# A search among crystals that contain potassium for a prescribed band gap

Among 10 crystals that contain potassium, one with a band gap within 0.20 eV of 3.23 eV is sought. Calculations are performed with HSE06 in VASP for a single candidate at a time. All structures were first relaxed using PBEsol, and the present calculations were performed on these relaxed structures.

The candidates are listed below together with their mean atomic mass, which is known beforehand.

```
candidate         structure  mean atomic mass (u)
KNa2AsO4              I-42m                 28.00
K4CdP2                 R-3m                 47.25
KVTeO                  Pmm2                 58.41
K2MnF4               I4/mmm                 29.88
KLi4TaO5                P-1                 29.80
KLiTaNbO6                R3                 41.59
K3As                  Fm-3m                 48.05
K5AgS3                P-62m                 44.39
KMgH3      cubic perovskite                 13.29
KF                rock salt                 29.05
```

Earlier results for crystals that contain potassium show that those with a higher mean atomic mass mostly have a smaller band gap. This guides the choice of candidates. Starting with KVTeO, one obtains a band gap of 0.00 eV. As the result falls short of the target, the next candidate should have a lower mean atomic mass. KLiTaNbO6, at 41.59 u, is chosen and yields 4.09 eV. A straight line through the last two results puts the target at a mean atomic mass of about 45.13 u. Of the remaining candidates, K5AgS3 comes closest, at 44.39 u, and gives 2.09 eV. No untried candidate has a mean atomic mass between 41.59 u and 44.39 u, which is the range indicated by the results so far and by the rule guiding the search. The search is therefore closed after three runs. The closest result was 4.09 eV, for KLiTaNbO6.